Among 11 crystals that contain aluminium, which one reaches a formation energy of -0.4567 eV/atom, to within 0.0500 eV/atom? Candidates are calculated one by one with PBEsol in VASP 6.6.1.

The following table shows the volume per atom of the candidates, as obtained in earlier calculations.

```
candidate,structure,volume per atom (Å³)
Hf2AlN,P6_3/mmc,15.373
Al8Pt7Ru,Pm-3m,14.134
YAl2SiGe,P3m1,19.962
TiAl2Co,R3m,14.493
YAl4InN6,Cm,12.279
AlW2,Fmmm,15.366
Al3NiPtRh,P4mm,13.075
Al2GaIn3Sb6,Cm,31.779
Y3AlGaN5,Cm,12.375
Ti5Al3N8,C2/m,8.973
Al2Ga3InP6,C2,21.030
```

Earlier results for crystals that contain aluminium show that those with a larger volume per atom mostly have a higher formation energy. This guides the choice of the next candidate.

I start with Y3AlGaN5, which gives -1.2842 eV/atom.

Since the value is too low, a larger volume per atom is needed. YAl2SiGe has 19.962 Å³ and gives -0.4336 eV/atom.

This is the crystal that was looked for, so the search ends here.